Candidates from 12 crystals of space group Pmm2 that contain arsenic are calculated one by one with SevenNet-l3i5 in SevenNet 0.13.0 until one has a Debye temperature of 276.15 K within 8.00 K. Values of mean nearest-neighbour distance for all candidates, taken from earlier calculations, are as follows.

| candidate | mean nearest-neighbour distance (Å) |
|---|---|
| TaWMo2As2P2 | 2.4873 |
| Al3GaSb2As2 | 2.5654 |
| In3SbAsP | 2.6657 |
| TaNb3Sb2As2 | 2.7020 |
| AlIn5Sb2As4 | 2.6483 |
| Al3BSb2As2 | 2.4426 |
| TaNb3As2P2 | 2.5869 |
| Ga4SbAsP2 | 2.4464 |
| In4SbAsP2 | 2.6505 |
| Al5InSb2As4 | 2.5562 |
| Al3BAs2P2 | 2.2737 |
| Al3InSb2As2 | 2.5968 |

Previous results for crystals of space group Pmm2 that contain arsenic link a larger mean nearest-neighbour distance mostly to a lower Debye temperature, and the choice is based on this.

1. The search begins with Al3InSb2As2, with a Debye temperature of 237.52 K.
2. Too low. The next candidate has a smaller mean nearest-neighbour distance: Al5InSb2As4, at 2.5562 Å, gives 271.60 K.

This is the crystal sought, and the search ends.